Among 12 crystals of space group I4/mmm, we looked for one with a density of 6.84 g/cm³, within 0.30 g/cm³. The density was calculated with PBEsol in GPAW 26.7.0, candidate by candidate.

The mean atomic mass did not need calculating. It was known for all candidates, as follows.

| candidate | mean atomic mass (u) |
|---|---|
| Sr2TiBr2N2 | 58.70 |
| TaAl3 | 65.47 |
| Ag3Sn | 110.58 |
| LaPt2B2C | 93.78 |
| BaLi2Ga2 | 58.13 |
| PtGe2 | 113.45 |
| TiV2N3 | 31.96 |
| AuSn2 | 144.80 |
| Ta2V | 137.61 |
| Ti3VC4 | 30.32 |
| RbCo2As2 | 70.64 |
| KCo2Se2 | 62.98 |

We relied on a trend seen in crystals of space group I4/mmm. Where the mean atomic mass was higher, the density was mostly higher too. The next candidate was picked on that basis.

1. First came AuSn2. Its density was 10.51 g/cm³.
2. Above the target. A crystal with a lower mean atomic mass was needed. We took Ag3Sn (110.58 u), which gave 10.10 g/cm³.
3. The result was above the target. We chose TaAl3, whose mean atomic mass was lower at 65.47 u. It gave 6.95 g/cm³.

The crystal matched the target. We stopped here.